**Finding a target volume per atom among crystals that contain silicon**

We are looking for a crystal among 10 crystals that contain silicon whose volume per atom is 10.7 Å³, give or take 0.2 Å³. Each candidate is calculated separately with PBE in Quantum ESPRESSO.

Each candidate comes with a known mean atomic mass, listed below.

| candidate | structure | mean atomic mass (u) |
|---|---|---|
| NbAlSi2O8 | I-4m2 | 25.3 |
| ZrTiPt2Si4 | Pm | 80.2 |
| HfNbSiC | R3m | 77.9 |
| CoIrRuSi6 | P3m1 | 57.9 |
| FeCoSi2 | P2_1 | 42.7 |
| W2MoSi6 | C2/m | 70.2 |
| VW3Si4Ge4 | Imm2 | 83.8 |
| NbReSi4 | C2/m | 65.2 |
| Al2SiO5 | C2/c | 20.3 |
| Al2SiO5 | P-1 | 20.3 |

The choice is guided by what earlier results show for crystals that contain silicon: where the mean atomic mass is higher, the volume per atom is mostly larger as well. The first candidate is CoIrRuSi6, and its volume per atom comes out as 14.5 Å³. Too high. We pick Al2SiO5 (C2/c), whose mean atomic mass is lower at 20.3 u, and obtain 8.7 Å³. To bring the result up, we choose FeCoSi2, whose mean atomic mass of 42.7 u is higher. Its result is 11.0 Å³. To bring the result down, we choose NbAlSi2O8, whose mean atomic mass of 25.3 u is lower. Its result is 9.9 Å³. After four runs, the search ends without a match. Going by the results so far and the rule we used to choose candidates, the crystal we want should have a mean atomic mass between 25.3 u and 42.7 u, but none of the untried candidates falls in that range. The closest result was the one for FeCoSi2, at 11.0 Å³.